The question is at which pressure the band gap of GaN (P4_2/mnm) reaches 1.91 eV, within 0.02 eV. Calculations with PBE in the unnamed plane-wave code answer it. The available runs are limited to -2, -1, 0, 0.3, 0.7, 1.5, 3, 5, 7.5 and 10 GPa.

The first run, at 0 GPa, gives 1.73 eV.

The result is too low, but one run cannot show which way to move. A second run at 1.5 GPa gives 1.78 eV.

A straight line through the last two runs reaches the target at about 5.40 GPa. The nearest setting available is 5 GPa. It gives 1.90 eV.

The result is close enough to the target. The search took three runs.

The table that follows summarises the runs. Their order is the order of calculation.

| pressure (GPa) | band gap (eV) |
|---|---|
| 0 | 1.73 |
| 1.5 | 1.78 |
| 5 | 1.90 |